Exercise: setting the band gap of KNa2Cl3 (Immm) by changing the strain along [100] under uniaxial stress

At which strain along [100] under uniaxial stress does the band gap of KNa2Cl3 (Immm) reach 6.265 eV, within 0.004 eV? We answer this with HSEsol calculations in the unnamed code. The crystal structures had been relaxed with PBEsol before these calculations. In this exercise, calculations are limited to 0, +1, +2 and +3 %.

The first run, at 0 %, gives 6.279 eV.

With +1 %, the next run gives 6.264 eV. This is the only direction left, because the first run used the last setting at one end of the range and its value was too high. The result is within the tolerance, and the search is finished after two runs.